Calculations with PBEsol in GPAW determine which biaxial strain in the (001) plane brings the mean nearest-neighbour distance of NaBr (rock salt) to 2.963 Å, within 0.003 Å. Only the settings 0, +1.5, +3 and +4.5 % are accessible to the calculations.

At +4.5 %, the first calculation yields 2.912 Å.

Because the starting setting lies at the edge of the range and its result is too low, the remaining settings all lie on one side. Of these, +1.5 % is run next and yields 2.946 Å.

The last two runs define a straight line that meets the target at about 0.0 %. At 0 %, the nearest setting available, the result is 2.964 Å.

The result matches 2.963 Å within the tolerance. The search ends here.